Search over share of Al replaced by In for a target Young's modulus of AlF3 (ReO3 type)

At which share of Al replaced by In does the Young's modulus of AlF3 (ReO3 type) reach 175.07 GPa, within 10.00 GPa? PBEsol calculations in VASP answer this. Calculations are available only at 0, 33.3, 66.7 and 100 %.

The first run, at 0 %, gives 199.56 GPa.

A value above the target at the end of the range leaves only one direction open. The run with 33.3 % comes next and gives 142.51 GPa.

The search ends without a setting that satisfies the tolerance. The results for the neighbours 0 % and 33.3 % lie on either side of 175.07 GPa. The better of the two is 0 %, at 199.56 GPa. Linear interpolation between them suggests a setting of about 14 %.